The task is to find the biaxial strain in the (0001) plane at which GaBAsN (P-6m2) has a density of 4.486 g/cm³. A deviation of 0.007 g/cm³ is allowed. Each run is a calculation with LDA, done in CP2K 2026.2. Calculations are available only at -1, -0.5, 0, +0.5 and +1 %.

First, a run at 0 %. This gives 4.545 g/cm³. The value so far is too high. We know that stretching a crystal usually lowers its density. So the next setting is +0.5 %, on the side this points to. It gives 4.508 g/cm³. Fit a straight line to the last two points. The target falls at about +0.80 %. So the next run is at +1 %. It gives 4.472 g/cm³. No setting meets the tolerance. The target 4.486 g/cm³ falls between the results for +0.5 % and +1 %, which are neighbouring settings. The closer of the two is +1 %. It gives 4.472 g/cm³. A linear estimate puts the target at about +0.81 %.